**Finding the strain along [0001] under uniaxial stress that gives Co2NiRuSi8 (R3m) a desired volume per atom**

The question here is at which strain along [0001] under uniaxial stress the volume per atom of Co2NiRuSi8 (R3m) reaches 13.389 Å³, within 0.007 Å³. Calculations with PBE in VASP are used to answer it. Calculations are available only at the following settings: -3, -2, -1 and 0 %.

A first calculation at 0 % yields 13.490 Å³.

With the result too high, we can rely on a simple physical fact: stretching a crystal usually gives it more volume. The setting that this suggests next is -1 %, and it gives 13.438 Å³.

Following a straight line through the previous two results leads to about -1.9 %, so the next run is at -2 %. It gives 13.391 Å³.

This is close enough to 13.389 Å³ to end the search, which took three runs in total.